The question is at which biaxial strain in the (0001) plane the minimum direct gap of GaInP2 (P3m1) reaches 1.34 eV, within 0.02 eV. I answered it with calculations using G0W0@PBE in ABINIT 10.8.3. The crystal structures had been relaxed with PBEsol before these calculations. Runs were only possible at -1.6, -0.8, 0, +0.8 and +1.6 %, so the answer is limited to those points.

I began at 0 % and got 1.27 eV. The result falls short, but one point can't tell which way to move. At +1.6 %, the second run gives 1.08 eV.

Based on a straight line through the previous two runs, about -0.59 % should do it. Running at -0.8 %, the nearest option, gives 1.35 eV. That is within tolerance of the target, so the search stops here.